A Poisson's ratio of 0.2876, within 0.0008, was sought for BaS (rock salt) by varying the pressure. All runs were performed with LDA in Quantum ESPRESSO 7.5. Calculations can be performed only at the following settings: 0, 0.5, 1 and 1.5 GPa.

At 0 GPa, the first calculation yielded 0.2712. Since the first run, at the outermost setting, gave too low a value, only one direction was left open. Accordingly, 0.5 GPa was examined next, and 0.2768 was obtained. A straight line through the last two runs reaches the target at about 1.46 GPa. The nearest available setting, 1.5 GPa, gave 0.2872. This result is within the tolerance, so the search was concluded.